For Ta3CN2 (C2/m), we look for the strain along [100] under uniaxial stress that gives a volume per atom of 10.920 Å³ within 0.005 Å³, using r2SCAN calculations in VASP. Runs are possible only at -1, -0.5, 0, +0.5 and +1 %, and the search therefore stays within this set.

We begin with a run at 0 %. It gives 10.892 Å³.

So far the value is too low. We know that stretching a crystal usually gives it more volume. The next run therefore uses +1 % and returns 10.945 Å³.

A linear estimate from the last two runs places the target near +0.53 %. We run at +0.5 %, the closest setting available, and obtain 10.917 Å³.

This is close enough to the target of 10.920 Å³, and the protocol ends after three runs.